### A worked search: matching a target elastic constant C11 among crystals of space group Fm-3m that contain oxygen

Using MACE-MPA-0 in MACE, we calculate the elastic constant C11 of one candidate at a time, looking among 9 crystals of space group Fm-3m that contain oxygen for one that gives 296.3 GPa within 6.0 GPa. Here is the formation energy for each candidate, as found in earlier calculations.

```
candidate  formation energy (eV/atom)
Sr2HfSiO6                     -3.2659
BaSrZr2O6                     -3.3641
Sr2SbPO6                      -2.2171
Ca2AlSbO6                     -2.6240
Sc6Al2O                       -0.9268
Ca2SbPO6                      -2.1367
Rb2TaNbO6                     -2.6088
BaSrTi2O6                     -3.2513
Ba2SbPO6                      -2.1785
```

Earlier results for crystals of space group Fm-3m that contain oxygen show that those with a higher formation energy mostly have a lower elastic constant C11. We can use this to guide our choice.

We start with Ca2AlSbO6. The calculation gives 276.6 GPa. To bring the value up toward the target, we try BaSrTi2O6, with a lower formation energy of -3.2513 eV/atom. The result is 299.5 GPa. The search ends with BaSrTi2O6, at 299.5 GPa. That meets the target, and it needed two runs.